For IrW (Pmma), the Drude plasma energy depends on the biaxial strain in the (001) plane. Runs with PBEsol in the unnamed code find the biaxial strain in the (001) plane that gives 6.686 eV, within 0.020 eV. Only the settings -0.75, 0, +0.75 and +1.5 % can be computed.

Start at +1.5 %. The run gives 6.513 eV. Run 1 was at an end of the available range. The value was too low. The search continues on the one remaining side. Setting 0 % gives 6.720 eV. Between 0 % and +1.5 % the value crosses the target. A run at +0.75 % follows and gives 6.626 eV. The search ends without a match. The target 6.686 eV lies between the results for 0 % and +0.75 %. These are neighbouring settings. Both results miss the tolerance. Setting 0 % comes closest, at 6.720 eV. Linear interpolation gives about +0.27 %.